### The share of Co replaced by Ru at which Co3Ni2Si10 (Immm) reaches a chosen volume per atom

The volume per atom of Co3Ni2Si10 (Immm) depends on the share of Co replaced by Ru, and the task is to find the setting at which it equals 14.1 Å³ within 0.1 Å³. All calculations use PBE in SIESTA. Only the settings 0, 33.3, 66.7 and 100 % are available for the runs.

The search begins at 0 %, where the result is 13.1 Å³. With the first run at an extreme setting and its value too low, all remaining choices lay on one side. Of these, 33.3 % was taken next. Its result was 13.6 Å³. By a linear estimate from the two most recent runs, the target lies at about 67 %. The calculation at the nearest available setting, 66.7 %, gives 14.1 Å³. This is close enough to the target to end the search, which took three runs in total.